The question to be answered is at which biaxial strain in the (0001) plane the mean nearest-neighbour distance of Na2LiF3 (P-3m1) reaches 2.244 Å, within 0.002 Å. It is answered by calculations with PBE in VASP. Calculations can be carried out at the following settings only: -2, -1, 0, +1 and +2 %.

The first run, at 0 %, gives 2.227 Å. It is known that stretching a crystal usually moves its atoms apart. With the current value too low, the setting is therefore moved to +2 %, and 2.249 Å is obtained. The target is bracketed by the runs at 0 % and +2 %. At +1 %, which lies in between, a value of 2.238 Å is obtained. Between +1 % and +2 %, which are neighbours among the available settings, the result passes through 2.244 Å. Neither value is within the tolerance, however. The setting +2 % comes closest, giving 2.249 Å. If a straight line is drawn between the two results, the target is met at about +1.5 %.